# Band gap of KTaO3 (cubic perovskite) as a function of biaxial strain in the (001) plane

Calculations with HSE06 in Quantum ESPRESSO are used to locate the biaxial strain in the (001) plane at which the band gap of KTaO3 (cubic perovskite) equals 3.13 eV to within 0.01 eV. Crystal structures were taken from earlier PBEsol relaxations. Runs are available only at -3.6, -2.4, -1.2 and 0 %.

At 0 %, the starting point, the result is 3.09 eV. The first result, obtained at the outermost setting, is under the target. All remaining settings therefore lie in one direction, and the next run, with -1.2 %, gives 3.13 eV. This is within the tolerance, and the search ends.